Search over biaxial strain in the (001) plane for MnFeNi2P2 (Pmn2_1). Goal: density 7.449 g/cm³ ± 0.010 g/cm³. Each run uses PBEsol in VASP. Runs are available only at -1, 0, +1 and +2 %.

The first run, at +2 %, gives 7.362 g/cm³.

Current result: too low. Because stretching a crystal usually lowers its density, the search moves to +1 %. Result: 7.449 g/cm³. This meets the target of 7.449 g/cm³ within tolerance, so no further runs are needed.